Our task is to find, among 10 crystals of space group I-42m that contain sulfur, a crystal with an elastic constant C13 of 84 GPa, within 1 GPa. Each candidate gets its own PET-OMAD-S calculation in UPET. We know the volume per atom of every candidate from earlier calculations. The table shows them.

```
candidate  volume per atom (Å³)
Zn2AlCuS4                  18.6
VCu3S4                     17.2
ZnCu2GeS4                  18.2
Hf3SnS8                    20.1
Al2CuAgS4                  19.3
Cu2HgSiS4                  18.7
HfCu4S4                    17.6
Cu3PS4                     16.7
Sc2CuAgS4                  21.6
TiZnCu2S4                  18.3
```

If we look at earlier results for crystals of space group I-42m that contain sulfur, a larger volume per atom mostly comes with a lower elastic constant C13. We choose the next candidate with that in mind.

1. The first candidate is Sc2CuAgS4, which gives 63 GPa.
2. Too low. We move to a smaller volume per atom and take VCu3S4, whose volume per atom is 17.2 Å³. It gives 84 GPa.

This crystal fits 84 GPa, and the search ends here after two runs.